This search asks which of 13 crystals of space group I4/mmm that contain nitrogen has a density of 8.70 g/cm³ to within 0.20 g/cm³. Candidates are calculated one by one with PET-OMat-S, using UPET.

Each candidate's mean atomic mass is available in advance, as listed below.

| candidate | mean atomic mass (u) |
|---|---|
| Zr4HfN5 | 61.3 |
| ZrCr2N3 | 39.5 |
| Zr2HfCN2 | 66.8 |
| Nb3V2N5 | 45.1 |
| FeN | 34.9 |
| ZrRu2N3 | 55.9 |
| Hf4CN3 | 96.0 |
| Hf2Ti2VN5 | 57.4 |
| Ga2InN3 | 49.4 |
| NaAg2BN2 | 46.3 |
| Sc2GaN3 | 33.6 |
| Hf2TiCN2 | 74.1 |
| ZrNb2N3 | 53.2 |

The choice is guided by a trend seen in earlier results for crystals of space group I4/mmm that contain nitrogen: a higher mean atomic mass mostly means a higher density. The first candidate is Hf2TiCN2, and its density comes out as 10.86 g/cm³. We need a lower value, so we choose Hf2Ti2VN5 with its lower mean atomic mass of 57.4 u. It gives 9.11 g/cm³. A straight line through the last two points reaches the target at a mean atomic mass near 53.5 u. The best match left is ZrNb2N3, with a mean atomic mass of 53.2 u, which gives 7.68 g/cm³. Linear estimation from the last two results points to a mean atomic mass of about 56.2 u. Next is ZrRu2N3, closest at 55.9 u, giving 8.76 g/cm³. This is the crystal we were after, which ends the search after four runs.